Task: which of 8 films with (11-20) faces has an electron affinity of 3.73 eV, within 0.06 eV? We calculate the electron affinity with HSE06+D3(BJ)-ATM in the unnamed plane-wave code, one candidate at a time. We did not relax the structures with the same method. The relaxation was done before, with PBE. Earlier calculations give the band gap of each candidate. The table lists them.

| candidate | crystal structure | film | band gap (eV) |
|---|---|---|---|
| Al3In2Sb5(11-20) | R3m | 9.0 Å | 1.35 |
| GaInSb2(11-20) | R3m | 11.4 Å | 0.98 |
| Mg3ZnO4(11-20) | R-3m | 6.0 Å | 2.90 |
| GaIn3As4(11-20) | R3m | 6.5 Å | 1.03 |
| CdHgTeS(11-20) | R3m | 4.5 Å | 2.31 |
| LaY4N5(11-20) | R-3m | 7.0 Å | 1.64 |
| InGaZnO4(11-20) | R3m | 8.4 Å | 2.88 |
| Zn2SeS(11-20) | P3m1 | 4.0 Å | 3.80 |

This rule holds for films with (11-20) faces in earlier results: if the band gap is larger, the electron affinity is mostly smaller. It guides the search.

We start with LaY4N5(11-20). Its electron affinity comes out as 1.47 eV. The value is below the target. So the next crystal should have a smaller band gap. GaInSb2(11-20) has 0.98 eV, and it gives 3.87 eV. A straight line through the last two results reaches the target at a band gap of about 1.02 eV. The nearest remaining candidate is GaIn3As4(11-20), with 1.03 eV. We get 4.28 eV. For GaIn3As4(11-20), the value went the wrong way. The rule of thumb does not hold here. The band gap is not the only factor. The search goes on. With the value above the target, we moved to Al3In2Sb5(11-20), whose band gap of 1.35 eV is larger, and found 3.78 eV. This value is close enough to 3.73 eV. We have found our crystal.